**Basal-plane product of resistivity and mean free path of Ag (P6_3/mmc) as a function of biaxial strain in the (0001) plane**

Runs in the unnamed code with PBEsol are used to find the biaxial strain in the (0001) plane at which the basal-plane product of resistivity and mean free path of Ag (P6_3/mmc) comes to 7.812 ×10⁻¹⁶ Ω m², to within 0.020 ×10⁻¹⁶ Ω m². The choice is restricted to -4.5, -3, -1.5 and 0 %.

Starting at 0 %, the value comes out at 8.315 ×10⁻¹⁶ Ω m². Since the first run sat at the edge of the available settings and its value was too high, the remaining settings all lie on one side. Of these, −1.5 % is tried next and gives 8.062 ×10⁻¹⁶ Ω m². Drawing a straight line through the last two results puts the target near −3.0 %. At −3 %, the nearest available, the value is 7.941 ×10⁻¹⁶ Ω m². The last two runs, joined by a straight line, point to about −4.6 %. The run is made at −4.5 %, the nearest setting, and gives 7.822 ×10⁻¹⁶ Ω m². The result is within the tolerance. The search is complete after four runs.